Adjusting biaxial strain in the (001) plane to set the volume per atom of CoF2 (rutile)

The aim is to find the biaxial strain in the (001) plane at which the volume per atom of CoF2 (rutile) equals 11.60 Å³ to within 0.02 Å³. Calculations were performed with r2SCAN+rVV10 in the unnamed code. Within this data set, the setting takes the values -1.6, -0.8, 0, +0.8 and +1.6 % only.

The initial calculation at 0 % yields 11.42 Å³. The result is too low. The side of the next step is fixed by the fact that stretching a crystal usually gives it more volume, and the run at +1.6 % gave 11.61 Å³. The deviation from the target of 11.60 Å³ is within the tolerance, and the search ends after two runs. The setting that would give exactly 11.60 Å³, interpolated between the runs, is about +1.516 %.